This search aims to find the biaxial strain in the (0001) plane at which Ga2SeS (P6_3mc) attains a density of 4.554 g/cm³, to within 0.005 g/cm³, using BLYP+D3(BJ) calculations in SIESTA. Runs were possible at -1.5, -1, -0.5 and 0 % and at no other settings, which limits the question to these points.

We begin at -1 %, which yields 4.592 g/cm³. The value so far was too high. Because stretching a crystal usually lowers its density, the next run used -0.5 %, which gave 4.556 g/cm³. The value is therefore acceptable, and the search concludes after two runs in total.